# Finding the biaxial strain in the (0001) plane that gives ZrTaSi2 (R-3m) the wanted density

For ZrTaSi2 (R-3m), I look for the biaxial strain in the (0001) plane that brings the density to 7.55 g/cm³, with a tolerance of 0.01 g/cm³. Each run is an r2SCAN calculation in the unnamed plane-wave code. For this question, I am limited to -2, -1, 0, +1 and +2 %.

The first run, at 0 %, gives 7.49 g/cm³. My result is too low at this point. Since stretching a crystal usually lowers its density, the next setting should be -2 %. It gives 7.62 g/cm³. The linear estimate from the last two runs puts the target at about -0.9 %. The nearest setting I can use is -1 %, and there I get 7.55 g/cm³. This is within the tolerance, so the search ends here.